**Computational screening of bismuth-doped crystals by change in volume per atom**

We seek, among 14 bismuth-doped crystals, a crystal whose change in volume per atom equals 3.15 % to within 0.20 %. Each candidate is computed in turn with PET-OMAD-S in UPET.

Previously calculated values of the distance to the site's neighbours for all candidates are collected in the table that follows.

| candidate | crystal structure | defect | mean distance to neighbours (Å) |
|---|---|---|---|
| Si5Ge7 | C2 | Bi-doped, cell of 36 atoms | 2.698 |
| V | bcc | Bi-doped, cell of 32 atoms | 2.725 |
| Si7Ge3Sn2 | P3m1 | Bi-doped, cell of 36 atoms | 2.652 |
| WSiGe | I4mm | Bi-doped, cell of 27 atoms | 2.775 |
| Ag2F | CdI2 type | Bi-doped, cell of 27 atoms | 2.543 |
| ZrTi2N3 | Immm | Bi-doped, cell of 30 atoms | 2.357 |
| SiGeSnN4 | Cm | Bi-doped, cell of 28 atoms | 2.182 |
| CaSi2 | CdI2 type | Bi-doped, cell of 27 atoms | 2.680 |
| NbAu3Te4 | P-43m | Bi-doped, cell of 32 atoms | 2.788 |
| SnPb3Te3Se | P4/mmm | Bi-doped, cell of 32 atoms | 3.183 |
| Ge4Sn2Te3Se3 | Cm | Bi-doped, cell of 36 atoms | 3.041 |
| Si3Sn | P2_1/m | Bi-doped, cell of 32 atoms | 2.726 |
| Zr2Hf2CN3 | P3m1 | Bi-doped, cell of 32 atoms | 2.434 |
| SnSb2Te2Se2 | R-3m | Bi-doped, cell of 28 atoms | 2.945 |

For bismuth-doped crystals, earlier results show that a larger distance to the site's neighbours mostly goes with a smaller change in volume per atom. This trend guides the choice of the next candidate.

1. The first candidate, Bi-doped Si3Sn, gives a change in volume per atom of 0.83 %.
2. A smaller distance to the site's neighbours is needed, and Bi-doped ZrTi2N3 (2.357 Å) is calculated next, returning 4.58 %.
3. A straight line through the last two results puts the target at a distance to the site's neighbours of about 2.498 Å. Closest among those left is Bi-doped Ag2F (2.543 Å), which gives 3.03 %.

With this, the crystal sought is found after three runs.